Which of 11 films that contain gallium has an ionisation energy of 4.324 eV, within 0.040 eV? Candidates are calculated one by one with LDA in CP2K. All crystals were relaxed with PBEsol first.

Known from earlier calculations, the band gap values of the candidates are as follows.

| candidate | crystal structure | film | band gap (eV) |
|---|---|---|---|
| Sc2GaInN4(110) | P4/mmm | 4.5 Å | 0.18 |
| GaAlAs2(010) | Cm | 10.0 Å | 1.32 |
| GaInCu2O4(11-20) | P-3m1 | 6.3 Å | 0.46 |
| Ga4InAs5(11-20) | R3m | 8.1 Å | 0.96 |
| Ga5SbAs2P2(010) | Cm | 4.0 Å | 1.50 |
| GaSb(10-10) | wurtzite | 7.5 Å | 0.47 |
| AlGaInSb2P(110) | C222_1 | 5.7 Å | 0.65 |
| Ga3In2As5(11-20) | R3m | 6.2 Å | 0.28 |
| GaAs(10-10) | wurtzite | 6.9 Å | 1.02 |
| AlGa3As3P(11-20) | R3m | 4.0 Å | 1.65 |
| Al2Ga2InP5(100) | I-4m2 | 7.8 Å | 1.04 |

For films that contain gallium, a larger band gap has mostly come with a higher ionisation energy in earlier results, and the choice uses this. The first candidate is Ga4InAs5(11-20). Its ionisation energy comes out as 5.013 eV. To bring the value down, the next candidate has a smaller band gap: Sc2GaInN4(110) (0.18 eV). It returns 4.344 eV. Done in two runs: this crystal is the one that was looked for.